This study addressed the biaxial strain in the (001) plane required for a strain normal to the plane of 1.374 % in CoCu4IrWMo (Amm2), within 0.100 %. The strain normal to the plane was calculated with r2SCAN using VASP 6.6.1. Only the settings -1, -0.5, +0.5 and +1 % were available for the calculations.

The starting point was +1 %, with a result of -1.155 %. The value obtained so far was too low. Since a crystal that is stretched in a plane usually gets thinner across it, the search moved to +0.5 %, which gave -0.603 %.

A straight line through the last two runs reached the target at about -1.29 %. The nearest available setting, -1 %, gave 1.346 %. The result was accordingly accepted as matching the target of 1.374 %, and the search was stopped.